**A target minimum direct gap among crystals of space group R3**

For 8 crystals of space group R3, the minimum direct gap is calculated with evGW@r2SCAN in VASP 6.6.1, candidate by candidate, until one reaches 4.031 eV within 0.200 eV. The crystal structures were relaxed beforehand with a different method, r2SCAN.

Each candidate's mean atomic mass is available in advance and appears in the table below.

| candidate | mean atomic mass (u) |
|---|---|
| AlIn6Sb7 | 112.0 |
| Mg2GeSnS6 | 43.2 |
| TaNbH2O6 | 37.2 |
| Mg2GeSnO6 | 33.6 |
| In6BSb7 | 110.9 |
| Na2TaNbO6 | 41.6 |
| Li2TaNbO6 | 38.4 |
| TaNbAg2O6 | 58.6 |

Earlier results for crystals of space group R3 show that those with a higher mean atomic mass mostly have a smaller minimum direct gap. The search uses this to choose the next candidate.

The search starts with Li2TaNbO6, which gives 6.015 eV. The result is too high, so the next candidate has a higher mean atomic mass: TaNbAg2O6, with 58.6 u. It gives 4.026 eV. This crystal is the one that was looked for, and the search ends after two runs.